I searched for the biaxial strain in the (0001) plane at which the band gap of LiBiO3 (R-3c) comes to 2.12 eV, with a tolerance of 0.01 eV, running PBE0@PBE in GPAW. The structures were relaxed beforehand with PBE, not with the method used for these values. For this I'm restricted to runs at -2, -1, 0, +1 and +2 %.

At 0 % the first calculation gives 2.19 eV. That is too high, and one run doesn't tell me which way to go, so I made a second run at -2 %. It gives 2.28 eV. A straight line through the last two runs reaches the target at about +1.6 %. The nearest setting I can use is +2 %, which gives 2.05 eV. A linear estimate from the last two runs gives roughly +0.8 %, so the next run was at +1 %, the closest I can do, with 2.12 eV. That is within the tolerance, so I stopped there.